# The band gap of crystals of three elements and the search for a target value

The question is which of 10 crystals of three elements reaches a band gap of 3.3 eV, with a tolerance of 0.2 eV. G0W0@HSE06 calculations in VASP test one candidate at a time. The crystal structures were relaxed beforehand with HSE06. The table gives the mean atomic mass, already known, for every candidate.

| candidate | mean atomic mass (u) |
|---|---|
| NbInO4 (P2/c) | 45.29 |
| Sc2InN3 (I4/mmm) | 41.13 |
| CaTiO3 (I4/mcm) | 27.19 |
| BaSnO3 (cubic perovskite) | 60.81 |
| LaNbS4 (C2/c) | 60.01 |
| BaZrO3 (cubic perovskite) | 55.31 |
| KNbO3 (cubic perovskite) | 36.00 |
| SiC2N4 (Pn-3m) | 15.45 |
| Mg4Te3S (Cm) | 64.01 |
| MgPbP2 (I-42d) | 73.36 |

Earlier results for crystals of three elements link mean atomic mass and band gap: where the mean atomic mass is higher, the band gap is mostly smaller. This rule guides the search. The search starts with MgPbP2, which gives 1.3 eV. Too low, so the search moves to a lower mean atomic mass. BaZrO3, at 55.31 u, gives 5.2 eV. By a straight line through the last two results, the target lies at a mean atomic mass of roughly 64.10 u. Next is Mg4Te3S (64.01 u), with a result of 3.4 eV. This crystal is the one that was looked for, so the search ends here.